This section follows a search through 14 crystals that contain silicon for a mean nearest-neighbour distance of 2.6352 Å, with a tolerance of 0.0300 Å, where each candidate was calculated in turn with r2SCAN in VASP.

Known values of the mean atomic mass for all candidates are collected in the following table.

| candidate | mean atomic mass (u) |
|---|---|
| Mg2ZnSi2GeP6 (Cm) | 36 |
| W2SiGe (Pmmm) | 117 |
| Si2GeSn5 (Cm) | 90 |
| KSiAsO (R3m) | 40 |
| Co3PtSi4 (R3) | 61 |
| Co3IrSi4 (R3) | 60 |
| Si7Ge9 (P3m1) | 53 |
| Si2Ge4SnPb (I-4) | 84 |
| Ta3Si5C8 (P-4) | 49 |
| ZrHfCo4Si4 (P4/mmm) | 62 |
| Si7Ge3Pb2 (Cm) | 69 |
| ZrHfSiGe (Pmm2) | 93 |
| TiSiO4 (Cmc2_1) | 23 |
| Si3SnO8 (P2/m) | 28 |

The choice of candidates was guided by a trend seen earlier for crystals that contain silicon: where the mean atomic mass is higher, the mean nearest-neighbour distance is mostly larger as well. For Si3SnO8, the first candidate, the calculated mean nearest-neighbour distance is 1.8060 Å. The value is too low, which points to a crystal with a higher mean atomic mass, and ZrHfSiGe, whose mean atomic mass is 93 u, yields 2.7153 Å. The value is too high, which points to a crystal with a lower mean atomic mass, and Si2Ge4SnPb, whose mean atomic mass is 84 u, yields 2.4773 Å. A straight line through the last two results puts the target at a mean atomic mass of about 90 u. Of the candidates left, Si2GeSn5 comes nearest, at 90 u, and it gives 2.6379 Å. This is the crystal the search was looking for, so no further candidates were examined.